# A target mean nearest-neighbour distance among crystals that contain iron

Which of 10 crystals that contain iron comes to a mean nearest-neighbour distance of 2.121 Å, within 0.020 Å, is found by calculating the candidates one after another with r2SCAN in the unnamed plane-wave code.

The following table shows the mean atomic mass of each candidate, a property available before the search begins.

| candidate | structure | mean atomic mass (u) |
|---|---|---|
| Sr2Fe2Se2OF2 | I4/mmm | 55.4 |
| FeCoPt2 | F-43m | 126.2 |
| NaFeO2 | C2/m | 27.7 |
| SrLaFe2O5 | P4/mmm | 46.5 |
| GaFe2Co | F-43m | 60.1 |
| RbFeF4 | P4/mmm | 36.2 |
| FeCoSi4 | Imma | 37.9 |
| MnFe2Ni12Pt | R-3m | 66.6 |
| Mn2FeCo2Ni2Cu | P4mm | 58.1 |
| FePt | CsCl type | 125.5 |

Among crystals that contain iron, a higher mean atomic mass has mostly gone together with a larger mean nearest-neighbour distance in earlier results, and the search makes use of this.

The calculation for MnFe2Ni12Pt, the first candidate, gives 2.496 Å.

The result is above the target. Turning to a crystal with a lower mean atomic mass, we pick NaFeO2 (27.7 u) and get 2.121 Å.

That result lies within the tolerance, which makes this crystal the one being sought. The search ends after two runs.